Calculations with MACE-MPA-0+D3(BJ) in MACE were run on one candidate at a time to find which of 9 crystals of space group Cm had a bulk modulus of 122 GPa, within 3 GPa. Earlier calculations had already given formation energy for every candidate. These values are listed below.

```
candidate    formation energy (eV/atom)
W3Se2S4                          −0.820
Cd4HgTe5                         −0.304
Sc2HfSiO7                        −3.501
Al3InO6                          −2.621
NbReWS6                          −0.899
HfIn2GeO7                        −2.281
Ga6Sb3As2P                       −0.194
Mo3Te2Se3S                       −0.583
Ga5In3TeSe7                      −0.520
```

For crystals of space group Cm, earlier results indicated that bulk modulus mostly fell as formation energy rose, with a higher formation energy giving a lower bulk modulus. Candidates were chosen accordingly.

1. The first calculation, for Ga5In3TeSe7, gave 33 GPa.
2. To bring the value up toward the target, Sc2HfSiO7 was taken next for its lower formation energy of −3.501 eV/atom. The result was 121 GPa.

The tolerance was met with this crystal, and the search ended.